I want the biaxial strain in the (0001) plane at which Ge3N4 (P31c) has a minimum direct gap of 2.31 eV, to within 0.02 eV. To find it, I run WC calculations in SIESTA. I took the crystal structures from earlier relaxations with LDA. The settings available to me are -0.5, 0, +0.5 and +1 %, and nothing in between.

At 0 % I obtain 2.56 eV. This is too high, and one run does not tell me which way to go, so I try +1 %. It gives 2.31 eV. I am now within the tolerance of the target and stop after two runs.